Calculations with optB88-vdW in CP2K are carried out at several settings of pressure in order to determine where the density of TaWAs2Cl2 (P-6m2) reaches 8.6 g/cm³, within 0.1 g/cm³. Calculations are available only at the following settings: 0, 2, 4, 6 and 8 GPa.

At 4 GPa, the starting point, the calculation returns 8.9 g/cm³. At this stage the result is too high. It is known that pressure raises the density. The search therefore moves to 2 GPa, where the calculated value is 8.6 g/cm³. At 2 GPa, the value of 8.6 g/cm³ is sufficiently close to 8.6 g/cm³. In total, two runs were needed.